## Worked exercise: searching aluminium-doped crystals for a given substitution energy

The task is to find, among 14 aluminium-doped crystals, a crystal with a substitution energy of -1.31 eV, within 0.07 eV. The substitution energy is computed for one candidate after another, using r2SCAN in VASP 6.6.1. Earlier calculations give the change in volume per atom of each candidate. The table below lists these values.

| candidate | crystal structure | defect | change in volume (%) |
|---|---|---|---|
| Zn2BeCd3S6 | P3m1 | Al-doped, cell of 36 atoms | -0.50 |
| Hf2SnC | P6_3/mmc | Al-doped, cell of 32 atoms | -0.70 |
| MgZn2CdS4 | P3m1 | Al-doped, cell of 32 atoms | -0.45 |
| ZrGaCo2 | Heusler | Al-doped, cell of 32 atoms | 0.12 |
| Ba3LiN | P6_3/mmc | Al-doped, cell of 30 atoms | -3.18 |
| BeSnAs2 | I-42d | Al-doped, cell of 32 atoms | -1.53 |
| Ga5In3N8 | P3m1 | Al-doped, cell of 48 atoms | -0.37 |
| ZnPd6Pb | P4/mmm | Al-doped, cell of 32 atoms | -1.93 |
| AgSn2 | fluorite | Al-doped, cell of 24 atoms | -1.62 |
| Ti3Ga | P6_3/mmc | Al-doped, cell of 24 atoms | 0.40 |
| Si5Ge7 | R3 | Al-doped, cell of 24 atoms | 0.97 |
| Ti3Co3SiGe2 | P-6 | Al-doped, cell of 27 atoms | 0.21 |
| Cs4Au7Sn2 | R-3m | Al-doped, cell of 26 atoms | -1.84 |
| CdTe | zinc blende | Al-doped, cell of 32 atoms | 0.38 |

Earlier results for aluminium-doped crystals show a trend. Those with a larger change in volume per atom mostly have a higher substitution energy. We use this to guide the choice.

The first candidate is Al-doped AgSn2. Its substitution energy comes out as 0.11 eV. This is too high. So we choose a crystal with a smaller change in volume per atom: Al-doped ZnPd6Pb, with -1.93 %. It gives -1.29 eV. That is close enough to -1.31 eV. This crystal is our answer.